Which of 8 crystals of two elements has a band gap of 1.614 eV, within 0.100 eV? We calculate the band gap for one candidate at a time, with HSE06 in VASP 6.6.1. The crystal structures were relaxed beforehand with another method, LDA.

We already have the mean atomic mass for all of them, as listed below.

| candidate | structure | mean atomic mass (u) |
|---|---|---|
| FeAs2 | Pnnm | 68.6 |
| SiC | wurtzite | 20.0 |
| WSe3 | ReO3 type | 105.2 |
| Rb2Te | P6_3/mmc | 99.5 |
| In2O3 | R-3c | 55.5 |
| WO3 | ReO3 type | 58.0 |
| WS3 | ReO3 type | 70.0 |
| CeO2 | I4_1/amd | 57.4 |

Among crystals of two elements, a higher mean atomic mass mostly goes with a smaller band gap, according to earlier results. This helps us choose.

First comes In2O3: 2.913 eV. That is too high, so the next crystal should have a higher mean atomic mass: WS3, with 70.0 u. It gives 0.000 eV. Draw a straight line through the last two results: it reaches the target at a mean atomic mass of about 62.0 u. Among those left, WO3 with 58.0 u is nearest. Its result is 1.550 eV. That matches 1.614 eV closely enough, and we have found our crystal.